### Band gap among crystals of three elements

Which of 12 crystals of three elements has a band gap of 4.916 eV, within 0.200 eV? Candidates are calculated one after another with GLLB-SC in GPAW. The crystal structures had been relaxed with PBE before these calculations.

The table lists the candidates with their known mean atomic masses.

```
candidate  structure  mean atomic mass (u)
CaPbH4        Pmn2_1                 41.88
YAl2N3            Cm                 30.82
Si3SnO8           P3                 27.58
GaInN2        Pmc2_1                 53.14
YHO2          Pmn2_1                 30.48
Si2PbC3         Imm2                 49.90
MgGeN2        Pna2_1                 31.24
TaCu3Te4       P-43m                110.25
Zn3Te2Se      P6_3mc                 88.39
PbTiO3           R3m                 60.61
SnSO           P2_13                 55.59
LiNbO3          R-3c                 29.57
```

Within crystals of three elements, earlier results link a higher mean atomic mass to a smaller band gap in most cases, which guides the choice of candidates. The search opens with Si2PbC3, whose band gap comes out as 1.584 eV. With the result too low, Si3SnO8 is chosen for its lower mean atomic mass of 27.58 u. It returns 6.415 eV. Linear estimate: a mean atomic mass near 34.51 u. The closest remaining candidate is MgGeN2, at 31.24 u, with a result of 4.437 eV. Since the result falls short of the target, LiNbO3 follows, its mean atomic mass being lower at 29.57 u. The result is 4.809 eV. That value meets the target of 4.916 eV, so this crystal is the one looked for.